# Adjustment of biaxial strain in the (100) plane to reach a prescribed minimum direct gap for ZrSi5N8 (Pm)

The biaxial strain in the (100) plane at which the minimum direct gap of ZrSi5N8 (Pm) reaches 2.531 eV within 0.010 eV is sought. It is determined by WC calculations with SIESTA 5.4.2. All structures had been relaxed with PBE before the values were calculated. Runs are restricted to -2.4, -1.6, -0.8 and 0 %, and no other settings can be used.

A first run is made at 0 %, giving 2.560 eV. With the end of the range already tried and found too high, the remaining settings all lay on one side. Of these, -0.8 % was chosen next. It gave 2.559 eV. The direction was right, but the change was too small. At -2.4 %, further on, 2.442 eV is obtained. The target lies between the results at -2.4 % and -0.8 %, so -1.6 % is tried next. It gives 2.507 eV. The search ends without a match. The results for -1.6 % and -0.8 %, which are adjacent settings, bracket 2.531 eV, yet both fall outside the tolerance. -1.6 % comes closest, at 2.507 eV. Linear interpolation places the target at roughly -1.23 %.